## Finding the biaxial strain in the (001) plane that gives Mg2In2CdSiO8 (Cm) a target band gap

For Mg2In2CdSiO8 (Cm), I need the biaxial strain in the (001) plane that brings the band gap to 1.959 eV, within 0.006 eV. The runs use r2SCAN in VASP 6.6.1. I can only run the calculation at -1.6, -0.8, 0, +0.8 and +1.6 %.

I start at 0 %. It gives 1.994 eV. That is above the target. I cannot yet tell the direction, so I run −1.6 % as well. Result: 2.057 eV.

Drawing a straight line through the last two results, I expect the target at about +0.89 %. At +0.8 %, the nearest setting, the result is 1.963 eV. That meets the target of 1.959 eV, and I end the search.